To find the share of As replaced by P at which the lattice parameter a of In2BAs3 (Imm2) comes to 6.767 Å (within 0.010 Å), I did a series of PET-OMAD-S calculations with UPET 0.3.1. Runs are possible at 0, 16.7, 50, 83.3 and 100 % and at no setting in between.

At 0 %, the first result was 6.995 Å. After the first result came back too high at an end of the range, the search could only go one way. 50 % was next in line and returned 6.868 Å. Drawing a straight line through the last two results puts the target near 90 %, so I went to the closest setting, 83.3 %, and got 6.764 Å. With that, the target of 6.767 Å is met within the tolerance, and the search is done.